For Ge2Se3S (C2), the strain along [001] under uniaxial stress is sought that gives a uniaxial stress of -0.15 GPa to within 0.03 GPa. Each setting is evaluated with PBE in CP2K. Calculations are available only at -1.6, -0.8, +0.8 and +1.6 %, so the question can be answered only for these settings.

A first calculation is made at +1.6 % and gives 0.33 GPa. As the result is too high and more stretching needs more tensile stress, the search moves to -0.8 %. That run gives -0.16 GPa.

This lies within the tolerance, and the search ends. By interpolation between the runs, the value of exactly -0.15 GPa corresponds to about -0.751 %.